## Tuning the mean nearest-neighbour distance of V6BiSb (P-6m2) by biaxial strain in the (11-20) plane

Question: at which biaxial strain in the (11-20) plane does the mean nearest-neighbour distance of V6BiSb (P-6m2) reach 2.5549 Å, within 0.0030 Å? Calculations with PET-MAD-S 1.6 in UPET are used to answer it. Only the following settings can be checked: 0, +1, +2 and +3 %.

Starting at 0 % yields 2.5813 Å. Too high at the extreme setting means every candidate left lies on one side of it. The next run uses +1 % and returns 2.5528 Å. This lies within tolerance of the target of 2.5549 Å, and the search ends after two runs. Between the runs, interpolation puts exactly 2.5549 Å at about +0.93 %.